Target: a Young's modulus of 87 GPa, within 2 GPa, among 14 crystals of space group Cm. Each candidate is calculated with Stillinger-Weber in LAMMPS 22 Jul 2025, one after the other. For each candidate, the mean nearest-neighbour distance is already known from earlier calculations:

<table>
<tr><th>candidate</th><th>mean nearest-neighbour distance (Å)</th></tr>
<tr><td>ZnCd3HgSe5</td><td>2.5578</td></tr>
<tr><td>ZnCdHgTe3</td><td>2.6991</td></tr>
<tr><td>Cd3HgTe3S</td><td>2.6703</td></tr>
<tr><td>ZnCd2HgS4</td><td>2.4312</td></tr>
<tr><td>Cd8Te6SeS</td><td>2.6879</td></tr>
<tr><td>Zn3CdSeS3</td><td>2.3904</td></tr>
<tr><td>Zn3CdTeSe2S</td><td>2.4643</td></tr>
<tr><td>ZnHg5Te3Se3</td><td>2.6383</td></tr>
<tr><td>ZnCd5SeS5</td><td>2.4778</td></tr>
<tr><td>Zn4Cd2Se3S3</td><td>2.4187</td></tr>
<tr><td>Zn4Cd2TeSe2S3</td><td>2.4440</td></tr>
<tr><td>ZnCd2Hg3Te6</td><td>2.7354</td></tr>
<tr><td>ZnCd2Hg3Te3Se3</td><td>2.6352</td></tr>
<tr><td>Zn2HgSeS2</td><td>2.4063</td></tr>
</table>

Among crystals of space group Cm, a larger mean nearest-neighbour distance mostly goes with a lower Young's modulus, according to earlier results. This guides the choice of candidates.

1. The search starts with ZnCd3HgSe5, which gives 72 GPa.
2. Since the value is below the target, a crystal with a smaller mean nearest-neighbour distance is chosen next. This is Zn4Cd2TeSe2S3, at 2.4440 Å, and it gives 87 GPa.

That is within the tolerance, which ends the search with this crystal.